The task is to find which of 14 crystals that contain vanadium has a formation energy of -0.49 eV/atom, within 0.10 eV/atom. The formation energy is calculated for one candidate at a time with LDA in VASP.

Values of volume per atom for each candidate, from earlier calculations, are listed below.

<table>
<tr><th>candidate</th><th>volume per atom (Å³)</th></tr>
<tr><td>TiVO3 (R3c)</td><td>9.572</td></tr>
<tr><td>TiVCrN3 (P3m1)</td><td>8.468</td></tr>
<tr><td>NbV2WO8 (Cmmm)</td><td>10.273</td></tr>
<tr><td>NaLiTaVO6 (R3)</td><td>10.239</td></tr>
<tr><td>TaVCN (P4/mmm)</td><td>9.629</td></tr>
<tr><td>ScVPb2O6 (Amm2)</td><td>12.930</td></tr>
<tr><td>VCoTe4 (Cmmm)</td><td>22.866</td></tr>
<tr><td>TiVSi4 (Amm2)</td><td>13.088</td></tr>
<tr><td>HfVN2 (P-6m2)</td><td>9.670</td></tr>
<tr><td>VMoSi2 (Pmmm)</td><td>13.158</td></tr>
<tr><td>V3Au (Pm-3n)</td><td>13.561</td></tr>
<tr><td>CaVPbO4 (I4mm)</td><td>12.189</td></tr>
<tr><td>TiVO4 (I-4m2)</td><td>10.648</td></tr>
<tr><td>HfNbV2O8 (P2/m)</td><td>10.681</td></tr>
</table>

For crystals that contain vanadium, earlier results indicate that a larger volume per atom mostly goes with a higher formation energy. The next candidate is chosen on this basis.

1. Starting with V3Au, the result is -0.09 eV/atom.
2. Above target. Next is CaVPbO4, with a smaller volume per atom (12.189 Å³). Result: -2.56 eV/atom.
3. From a straight line through the two most recent results, the target lies at a volume per atom of about 13.339 Å³. The next run is therefore VMoSi2 (volume per atom 13.158 Å³), giving -0.25 eV/atom.
4. A straight line through the last two results puts the target at a volume per atom of about 13.057 Å³. Of the remaining candidates, TiVSi4 comes nearest (13.088 Å³), and it gives -0.52 eV/atom.

The result matches the target, which identifies this crystal as the one sought and ends the search.